# Pressure needed for a chosen volume per atom in Sc2Sb2Te3Se3 (Pm)

I look for the pressure that gives Sc2Sb2Te3Se3 (Pm) a volume per atom of 26.623 Å³, within 0.100 Å³. Method: rev-vdW-DF2, run in VASP. The available settings are 0, 1, 2 and 4 GPa, and nothing in between.

The first run, at 1 GPa, gives 27.357 Å³. Current result: too high. Because pressure lowers the volume per atom, the next setting is 4 GPa. It gives 25.639 Å³. The last two points, joined by a straight line, put the target near 2.3 GPa. Closest available: 2 GPa. It gives 26.686 Å³. That meets the target of 26.623 Å³, and I end the search.